Setting the volume per atom of Ba3Mo2O7 (I4/mmm) by adjusting the biaxial strain in the (110) plane

This page records a search for the biaxial strain in the (110) plane at which the volume per atom of Ba3Mo2O7 (I4/mmm) comes to 14.15 Å³, with a tolerance of 0.02 Å³. All runs use PET-OMAD-S in UPET. The set of possible runs is fixed: -3, -2, -1 and 0 %.

A first calculation at 0 % yields 14.31 Å³. The current value is too high. It is known that stretching a crystal usually gives it more volume, so -2 % is the sensible next step. The run at -2 % gives 13.99 Å³. A linear estimate from the last two runs gives about -1.0 %. The nearest setting we can use is -1 %, and it yields 14.15 Å³. The result lies within the tolerance, which ends the search after three runs.